# Crystals of space group I-42d screened for effective hole mass

The search looks among 11 crystals of space group I-42d for one with an effective hole mass of 0.21 mₑ ± 0.01 mₑ. Candidates are calculated one by one with GLLB-SC in GPAW 26.7.0. The geometries come from a prior relaxation with HSE06.

The table below lists the band gap of every candidate, taken from earlier calculations.

\begin{tabular}{lr}
\hline
candidate & band gap (eV) \\
\hline
GaCuS2 & 2.2 \\
AlCuTe2 & 2.4 \\
CdSiAs2 & 1.3 \\
GaCuTe2 & 0.9 \\
Ga2SiSe & 1.9 \\
MgGeSb2 & 0.9 \\
GeS2 & 4.4 \\
CdSiSb2 & 0.6 \\
MgGeAs2 & 1.6 \\
CdSiP2 & 2.4 \\
MgPbP2 & 1.3 \\
\hline
\end{tabular}

For crystals of space group I-42d, earlier results indicate that the effective hole mass is mostly larger where the band gap is larger. The choice of candidates follows this trend.

First, GaCuS2 is calculated. Its effective hole mass is 0.50 mₑ. That is too high, so a crystal with a smaller band gap comes next: CdSiSb2, with a band gap of 0.6 eV. It gives 0.08 mₑ. Too low. Next is CdSiAs2, whose band gap is larger at 1.3 eV. Result: 0.16 mₑ. A straight line through the last two results puts the target at a band gap of about 1.7 eV. Of the remaining crystals, MgGeAs2 comes nearest (1.6 eV) and gives 0.22 mₑ. This is the crystal the search was looking for.